The question addressed is which pressure brings the lattice parameter a of InAuTeSe (P3m1) to 4.367 Å, within 0.006 Å. Answers are obtained from PBE+D3 calculations carried out in SIESTA. Within this study, a crystal can be evaluated at 0, 2, 4 and 6 GPa only.

The initial setting is 0 GPa. This gives 4.468 Å.
So far the value is too high. It is known that pressure usually shortens the lattice parameters. The search therefore moves to 2 GPa, and the result is 4.420 Å.
A straight line through the last two results reaches the target at about 4.2 GPa. The nearest available setting, 4 GPa, gives 4.386 Å.
According to a linear estimate based on the last two runs, the target should be met at about 5.1 GPa. At 6 GPa, the nearest setting that can be used, the result is 4.354 Å.
The adjacent settings 4 GPa and 6 GPa enclose the target of 4.367 Å between their results, and no further setting lies between them. Neither result is within the tolerance. The closest result is that of 6 GPa, 4.354 Å, and a straight line between the two reaches the target near 5.2 GPa.